**Setting the minimum direct gap of Ge2SiN4 (P2_1/m) by pressure**

The goal is the pressure at which Ge2SiN4 (P2_1/m) has a minimum direct gap of 3.114 eV, to within 0.030 eV. Each run uses PBEsol in VASP 6.6.1. The available settings are 0, 4, 8 and 12 GPa. No others can be computed.

We start at 8 GPa and get 3.307 eV.
The value is too high, and one point gives no direction. A second run at 12 GPa gives 3.465 eV.
A straight line through the last two results points to 3.1 GPa. The nearest setting we can use is 4 GPa. It gives 3.131 eV.
That is within the tolerance, so no further run is needed. Total: three runs.